The aim here is to find the biaxial strain in the (001) plane that gives PtIrGe2 (Pmn2_1) a mean nearest-neighbour distance of 2.498 Å, within 0.001 Å. All runs use PET-OMat-S, in UPET. The available runs are limited to -1.6, -0.8, 0, +0.8 and +1.6 %.

The first run, at 0 %, gives 2.501 Å. The next run uses -0.8 % and gives 2.498 Å. This choice follows from the last result, which was too high, and from the fact that stretching a crystal usually moves its atoms apart. This meets the target of 2.498 Å within the tolerance. The search is complete.